At what biaxial strain in the (100) plane does the volume per atom of MnCoP (Pnma) reach 11.30 Å³, to within 0.01 Å³? We answer this with calculations using PET-OMat-S in UPET 0.3.1. Runs are available only at -1.5, -1, -0.5 and 0 %, and no intermediate settings may be used.

The first run, at −0.5 %, gives 11.24 Å³.

So far the value is too low. Since stretching a crystal usually gives it more volume, the next setting should lie on the side that corrects this, and we therefore try 0 %, which gives 11.30 Å³.

This falls within the tolerance, and with it the search ends after two runs in all.